To find the shear strain between [001] and [110] at which the minimum direct gap of MgO (rock salt) comes to 6.82 eV (within 0.02 eV), I ran G0W0@PBE calculations in VASP. All calculations start from structures already relaxed with PBEsol. Keep in mind that calculations could only be done for 0, +2.25, +4.5 and +6.75 %.

At 0 %, the first calculation comes out at 7.16 eV. With the first run at the end of the range already too high, the search could only move one way. Running +4.5 % gave 6.95 eV. Linearly, the last two runs point to about +7.3 %. I used +6.75 %, the nearest setting, and got 6.83 eV. With that, the target is met within tolerance and no further runs are needed.